## Crystals that contain zinc screened for a wanted elastic constant C33

We searched 9 crystals that contain zinc for one with an elastic constant C33 of 55 GPa, within 6 GPa. Each candidate was calculated in turn with PET-OMAD-S in UPET. We list below the mean nearest-neighbour distance of each candidate. The values come from earlier calculations.

| candidate | structure | mean nearest-neighbour distance (Å) |
|---|---|---|
| MgZnO2 | R3m | 1.971 |
| ZnSnTe2 | R-3m | 2.924 |
| ZnBe2Cd3Se5S | P3m1 | 2.387 |
| Mg3Zn4HgS8 | R3m | 2.355 |
| Zn2CdO3 | P3m1 | 1.991 |
| ZnAg2SnS4 | I-42m | 2.392 |
| ZnB12C2 | R-3m | 1.671 |
| ZnAl2Te4 | P-42m | 2.642 |
| Zn4CdSe4S | R3m | 2.422 |

For crystals that contain zinc, earlier results show that the elastic constant C33 is mostly lower where the mean nearest-neighbour distance is larger. The search made use of this.

We began with ZnBe2Cd3Se5S, which gives 135 GPa. To lower the result, we chose ZnAl2Te4, whose mean nearest-neighbour distance is larger (2.642 Å). This gives 53 GPa. This crystal meets the target of 55 GPa, and the search ends.